The aim here is to find the shear strain between [0001] and [1-100] at which the mean nearest-neighbour distance of Pd3Bi2S2 (R-3m) reaches 2.5140 Å within 0.0004 Å, using SevenNet-0 calculations in SevenNet. Runs are available at 0, +1.2, +2.4 and +3.6 % and at no other settings, which means the setting in question can only be one of these.

At 0 %, the first value obtained is 2.5198 Å.

The first run sat at one end of the available settings, and its value came out too high. That left settings on one side only, so the search moved to +2.4 %, which gave 2.5140 Å. The result is within the tolerance of the target, which concludes the search.